## Search over biaxial strain in the (0001) plane for a target density in Ga2TeSe (P3m1)

This search aimed to find the biaxial strain in the (0001) plane that brings the density of Ga2TeSe (P3m1) to 5.382 g/cm³, within 0.010 g/cm³. All runs used r2SCAN+D3(BJ) in VASP 6.6.1. Runs were only possible at -1.6, -0.8, 0, +0.8 and +1.6 %.

We started at 0 %, which gave 5.246 g/cm³. Because stretching a crystal usually lowers its density and the last result was too low, the next setting followed directly: −0.8 %. Its run gave 5.308 g/cm³. From a linear estimate through the last two runs, the target lay at about −1.75 %. We ran the nearest available setting, −1.6 %, and got 5.375 g/cm³. This was within the tolerance, so the search ended after three runs.